The aim is to determine the biaxial strain in the (0001) plane at which the strain normal to the plane of Ga2AsP (P3m1) reaches −0.502 % to within 0.100 %. The question is addressed through calculations with LDA in CP2K. Runs were possible at -3, -1.5, +1.5 and +3 % only, and the discussion below is confined to these settings.

As a starting point, the calculation at −3 % gives 1.218 %. At −1.5 %, the calculation gives 0.585 %. This setting was selected because the preceding value was too high and because a crystal that is stretched in a plane usually gets thinner across it.

Drawing a straight line through the two most recent results, the target would be met at approximately +1.1 %. The calculation is therefore made at +1.5 %, the nearest available setting, and gives −0.540 %. The deviation from the target is within the tolerance. The search is accordingly complete after three runs.